This report tracks a search: we vary the strain along [110] under uniaxial stress for YSc2InN4 (I4/mmm) until its minimum direct gap reaches 1.501 eV within 0.010 eV, calculating with mBJ in VASP 6.6.1. All structures have already been relaxed with PBE, and we use them as they are. We restrict the search to -4.5, -3, -1.5 and 0 %, since the setup allows runs at these settings only.

The first result is 1.627 eV, at 0 %. At the outermost setting the first run gives a value that is too high. The remaining candidates all lie on one side, and the next run, with −3 %, gives 1.497 eV. The result matches 1.501 eV within the tolerance, and the search stops after two runs.